SrCaO2 (R-3m): the biaxial strain in the (0001) plane required for a given mean nearest-neighbour distance

The biaxial strain in the (0001) plane at which the mean nearest-neighbour distance of SrCaO2 (R-3m) reaches 2.4534 Å, within 0.0020 Å, was determined by calculations with PBEsol in SIESTA 5.4.2. No runs can be made at settings other than -2, -1, 0, +1 and +2 %.

A value of 2.4284 Å was obtained from the first run, at -2 %.

It is known that stretching a crystal usually moves its atoms apart. With the current value too low, the search was therefore moved to -1 %, where 2.4402 Å was found.

The last two runs, joined by a straight line, reach the target at about +0.1 %. The run at 0 %, the nearest available setting, gave 2.4521 Å.

With this result the target of 2.4534 Å is reached within the tolerance, and the search was ended after three runs.